Screening crystals of space group I4mm that contain oxygen by bulk modulus

Which of 11 crystals of space group I4mm that contain oxygen reaches a bulk modulus of 55.1 GPa, within 4.0 GPa? We answer this with MACE-MPA-0 in MACE, calculating one candidate at a time. The table below shows the formation energy of each candidate, as found in earlier calculations.

| candidate | formation energy (eV/atom) |
|---|---|
| ZrNbPb2O6 | −2.34 |
| SrGdCuO4 | −2.34 |
| CuSnO2 | −1.03 |
| BaCa3Sb2O | −1.67 |
| Ca4AsPO | −1.73 |
| Ba3HfSnO7 | −2.90 |
| Ca4BiSbO | −1.61 |
| LaGdCuO4 | −2.79 |
| Ca4BiAsO | −1.66 |
| Ca4BiPO | −1.63 |
| HfTiN2O | −2.18 |

Earlier results for crystals of space group I4mm that contain oxygen show that those with a higher formation energy mostly have a lower bulk modulus. This guides the choice among the candidates.

First, we calculate Ca4BiSbO and obtain 43.7 GPa.

Since the value is too low, we move to a lower formation energy and calculate Ca4AsPO (−1.73 eV/atom), which yields 57.2 GPa.

This is the crystal the search looks for, so the search stops.